At which pressure does the volume per atom of ZrMo3Te8 (Pm) reach 26.105 Å³, within 0.060 Å³? Runs with rVV10 in the unnamed plane-wave code answer this. Only the settings 0, 0.5, 1 and 2 GPa are available for calculation, and no values in between can be run.

The first run, at 0 GPa, gives 27.268 Å³.
It is known that pressure lowers the volume per atom. Because the current value is too high, the next run used 1 GPa and obtained 26.638 Å³.
By a straight line through the last two runs, the target lies at about 1.85 GPa. Taking the nearest setting, 2 GPa, the result is 26.144 Å³.
Since the result is within the tolerance, the search ends.